Using CHGNet 0.3.0 in the chgnet package, we searched for the biaxial strain in the (001) plane giving an in-plane stress of 0.92 GPa for FeNi3 (I4/mmm), to within 0.30 GPa. Runs were possible only at -2.4, -1.2, +1.2 and +2.4 %.

We started at −2.4 %, which gave −3.13 GPa.

So far the value had been too low. As more stretching needs more tensile stress, the search continued at −1.2 %, where the result was −1.48 GPa.

A linear estimate from the last two runs put the target near +0.5 %, so we ran at +1.2 %, the closest setting available. It gave 0.95 GPa.

This was within the tolerance, and the search ended after three runs.